# Picking a crystal by its effective electron mass among crystals that contain zirconium

Out of 12 crystals that contain zirconium, we want the one with an effective electron mass of 0.49 mₑ, give or take 0.01 mₑ. Each candidate gets its own GLLB-SC run in GPAW. The geometries here were relaxed with PBE+D3(BJ) first. These calculations used them as they were.

The table below shows the band gap for each candidate. We have these from earlier calculations.

```
candidate	band gap (eV)
ZrHfSe2S2 (P2/m)	1.04
ZrHfSn2Se2S6 (P3m1)	1.16
ZrHfSn2S8 (P3m1)	1.96
ZrHf3S8 (P-3m1)	1.73
ZrPtS4 (P3m1)	1.05
ZrSnS4 (P3m1)	1.92
SrZrBr2O2 (P4mm)	4.81
ZrPtS4 (P2/m)	1.00
ZrSn4S10 (P-3m1)	1.97
Zr2TiSe3S3 (R3)	0.61
ZrHfSeS3 (P3m1)	1.16
Zr3HfSe8 (P-3m1)	0.65
```

We look at earlier results for crystals that contain zirconium. Those with a larger band gap mostly show a larger effective electron mass. So we choose with that in mind.

The first run is ZrHf3S8, and it gives 0.64 mₑ. Too high. So next we want a smaller band gap. That's Zr3HfSe8, at 0.65 eV. It gives 0.49 mₑ. That is within the tolerance of the target. So we have found it, after two runs.